# Searching crystals that contain tin for a wanted band gap

Of 12 crystals that contain tin, I want the one whose band gap is 3.78 eV, within 0.20 eV. Calculations with HSE06 in VASP are done for one candidate at a time. The crystal structures had been relaxed with PBEsol before these calculations. The candidates and their known mean atomic masses are:

```
candidate             mean atomic mass (u)
SnPbTeSe (R3m)                      133.12
Mg4Si2GeSnO12 (P1)                   26.84
Hf3SnO8 (P3m1)                       65.18
TiSnO4 (Cmmm)                        38.43
Ce2SnO6 (P-3m1)                      54.99
Ge4SnTe4S (R3m)                      95.17
Mg2ZnSnO4 (I4mm)                     37.09
ZnHgSnS4 (I-4)                       73.27
GeSn3Se8 (C2)                        88.38
Mg2SnO4 (P-3m1)                      33.05
Li2SnBr4Cl2 (I4/mmm)                 58.12
ZnSnN2 (P3m1)                        53.03
```

The choice is guided by earlier results for crystals that contain tin. In these, crystals with a higher mean atomic mass mostly have a smaller band gap.

The first candidate is GeSn3Se8, and its band gap comes out as 2.10 eV. The result is below the target. I turn to a crystal with a lower mean atomic mass, Li2SnBr4Cl2 (58.12 u), which gives 2.60 eV. Since the value is too low, a lower mean atomic mass is needed. Mg2ZnSnO4 has 37.09 u and gives 2.73 eV. That is too low, so the next candidate should have a lower mean atomic mass: Mg4Si2GeSnO12, with 26.84 u. It gives 4.65 eV. The last two results, on a straight line, call for a mean atomic mass near 31.48 u. Mg2SnO4 comes closest with 33.05 u and gives 3.65 eV. So this is the crystal that fits the target of 3.78 eV. The search ends after five runs.